# Candidates with a given Debye temperature from crystals of space group I4/mmm

The target is a Debye temperature of 128.87 K, with a tolerance of 10.00 K, among 12 crystals of space group I4/mmm. Each candidate is calculated in turn with MACE-MPA-0+D3(BJ) in MACE 0.3.16.

The following table lists the known mean atomic mass of each candidate.

| candidate | mean atomic mass (u) |
|---|---|
| Ba4Hf2TiSnO12 | 63.24 |
| Cs2Pb2Br5Cl | 111.52 |
| Ba3Pb2O7 | 78.20 |
| Sr4Sb2O | 87.14 |
| YBiSbBrO4 | 70.44 |
| Li2PtH4 | 30.43 |
| Y7ScIn4N12 | 53.94 |
| C | 12.01 |
| Ba3Sn2O7 | 63.45 |
| BaLi2Ta2O7 | 52.09 |
| Ba3Lu2O6 | 77.99 |
| Sr2SiO4 | 38.19 |

Among crystals of space group I4/mmm, a higher mean atomic mass has mostly gone with a lower Debye temperature in earlier results, and the search uses this as a guide. A first calculation for Sr4Sb2O yields a Debye temperature of 259.65 K. With the result too high, Cs2Pb2Br5Cl follows, having a higher mean atomic mass of 111.52 u. It gives 135.73 K. With this result, the search has found its crystal.